### Finding the pressure that gives Sc2ZnSi (P4/mmm) a set change in volume per atom

The task was to find the pressure that brought the change in volume per atom of Sc2ZnSi (P4/mmm) to −3.030 %, within 0.200 %. Calculations were done with PBEsol in VASP. The available runs covered 1.5, 3, 4.5 and 6 GPa and no other settings.

Starting at 6 GPa, we obtained −5.850 %. With the first run at one end of the range and its value too low, the remaining settings all lay on one side. We ran 4.5 GPa next and obtained −4.540 %. A linear estimate from the last two runs put the target near 2.8 GPa, so we ran at 3 GPa, the closest setting available. It gave −3.137 %. This met the target of −3.030 % within the tolerance after three runs in total.

The runs described above are summarised below in chronological order.

| pressure (GPa) | change in volume (%) |
|---|---|
| 6 | −5.850 |
| 4.5 | −4.540 |
| 3 | −3.137 |